### On the electron affinity of films with (10-10) faces that contain carbon and the choice of a crystal with a set value

Among 9 films with (10-10) faces that contain carbon, a crystal with an electron affinity of 2.39 eV, within 0.10 eV, was sought by calculating the electron affinity of one candidate after another with PBEsol in Quantum ESPRESSO.

For each candidate, the band gap had already been calculated. These values are as follows.

| candidate | crystal structure | film | band gap (eV) |
|---|---|---|---|
| TaSiC2(10-10) | P6_3mc | 5.5 Å | 0.2 |
| VInC2(10-10) | P6_3mc | 5.9 Å | 0.2 |
| SiC(10-10) | wurtzite | 10.7 Å, H-capped | 2.6 |
| HfTiC2(10-10) | R-3m | 3.6 Å | 0.4 |
| GeC(10-10) | wurtzite | 5.6 Å, H-capped | 2.9 |
| BaP2C(10-10) | R-3m | 9.0 Å | 0.9 |
| ZrHfC2(10-10) | R-3m | 3.8 Å | 0.4 |
| ZrSiC2(10-10) | P6_3mc | 14.2 Å | 0.2 |
| NbSiC2(10-10) | P6_3mc | 5.5 Å | 0.2 |

For films with (10-10) faces that contain carbon, earlier calculations indicate that the electron affinity is mostly smaller where the band gap is larger. The search made use of this.

The search begins with TaSiC2(10-10), which gives 5.00 eV. Too high a value calls for a larger band gap, so SiC(10-10), with 2.6 eV, follows and gives 2.36 eV. This crystal is therefore the one that was sought, and the search ended there.